# Finding a target density for In2TeSe (R3m) by varying the pressure

Our question is simple to state: what pressure brings the density of In2TeSe (R3m) to 5.98 g/cm³, to within 0.05 g/cm³? Calculations with r2SCAN+D3(BJ) in GPAW 26.7.0 will tell us. Runs are available at 0, 2, 4 and 8 GPa and at no other settings.

We start at 0 GPa and get 5.61 g/cm³. Our current value is too low. Because pressure raises the density, the next run uses 4 GPa, and the result is 6.25 g/cm³. From a linear estimate through the last two runs we get about 2.3 GPa, so we run at the nearest available setting, 2 GPa. It gives 5.98 g/cm³. We are now close enough to the target of 5.98 g/cm³, and the search is complete after three runs.